This search goes through 9 crystals that contain palladium for a Young's modulus of 240.6 GPa, within 5.0 GPa. PET-OMat-S calculations in UPET 0.3.1 treat one candidate at a time. Known values of the volume per atom, from earlier calculations:

```
candidate     structure  volume per atom (Å³)
Fe2Co2NiPd         P3m1                  11.8
Cu3Pd2             R-3m                  13.4
MnCoNiPd           Pmmm                  12.5
PdPtTe4           P-3m1                  25.8
Fe4Co3Ni3Pd2       P321                  11.4
CoNi2PdGe4           Pm                  14.3
Pd8Si3Ge             Pm                  14.7
AlNiPdBi         Pmn2_1                  17.4
K4PdPtC4          P-3m1                  24.6
```

Earlier results for crystals that contain palladium suggest that a larger volume per atom usually comes with a lower Young's modulus. The search uses this. For AlNiPdBi, the first candidate, the Young's modulus comes out as 79.8 GPa. Below the target. Fe4Co3Ni3Pd2 has a smaller volume per atom, 11.4 Å³, and gives 237.4 GPa. The result lies within the tolerance, so this is the crystal being sought.